## Formation energy among crystals that contain vanadium

This search looks for a crystal among 13 crystals that contain vanadium whose formation energy comes to -1.2866 eV/atom, to within 0.0900 eV/atom. Each is calculated in turn with r2SCAN in the unnamed code.

Mean nearest-neighbour distance of the candidates, from earlier calculations:

```
candidate  structure  mean nearest-neighbour distance (Å)
VMoGe4          Cmme                                2.653
VMo3            Immm                                2.690
V2Pb3O7       I4/mmm                                2.104
TaVC2         P4/mmm                                2.161
VWC2            Pmm2                                2.148
HfV3O8            Pm                                1.793
V3GeS8          Immm                                2.327
VRe        CsCl type                                2.616
Ta2Nb2VN5      P-6m2                                2.188
VP2O7           P2_1                                1.559
Nb2V2CN3        P3m1                                2.123
V3Ga3N8          P-6                                1.788
V3Co           Pm-3n                                2.376
```

Earlier results on crystals that contain vanadium show a trend: where mean nearest-neighbour distance is larger, formation energy is mostly higher. Candidates are chosen with this in mind. First candidate: V3Co. Formation energy: -0.1698 eV/atom. This is too high, so a crystal with a smaller mean nearest-neighbour distance comes next: V2Pb3O7, whose mean nearest-neighbour distance is 2.104 Å. It gives -1.8860 eV/atom. The last two points, joined by a straight line, reach the target at mean nearest-neighbour distance ≈ 2.199 Å. Next Ta2Nb2VN5 (2.188 Å): -1.3031 eV/atom. This crystal is the one the search was looking for.